Which of the crystals of three elements has the wanted elastic constant C12

The task is to find which of 11 crystals of three elements has an elastic constant C12 of 89.47 GPa, give or take 2.00 GPa. Each candidate is calculated in turn with GFN1-xTB, using tblite. For each of the candidates, the mean nearest-neighbour distance is known from previous calculations:

\begin{tabular}{lr}
\hline
candidate & mean nearest-neighbour distance (Å) \\
\hline
GaAlP2 (R3m) & 2.407 \\
Si3Ge2Sn3 (R3m) & 2.518 \\
In6P5N (P31m) & 2.454 \\
Si4Ge7Sn3 (R3m) & 2.491 \\
Si2GeSn3 (I-4m2) & 2.581 \\
Si5Ge4Sn3 (P3m1) & 2.490 \\
B4SbP3 (P-43m) & 2.022 \\
In7As6P (R3) & 2.613 \\
In3TlAs4 (P3m1) & 2.639 \\
TaSi3Ge4 (P-43m) & 2.447 \\
B4AsP3 (I-42m) & 1.988 \\
\hline
\end{tabular}

The choice of candidates is guided by what earlier results show for crystals of three elements: a larger mean nearest-neighbour distance usually comes with a lower elastic constant C12.

We start with Si3Ge2Sn3. Its elastic constant C12 is 49.20 GPa. To bring the value up toward the target, we take B4SbP3, with a smaller mean nearest-neighbour distance of 2.022 Å. Its result is 89.75 GPa. This result is within the tolerance, and so this crystal is the answer to the search.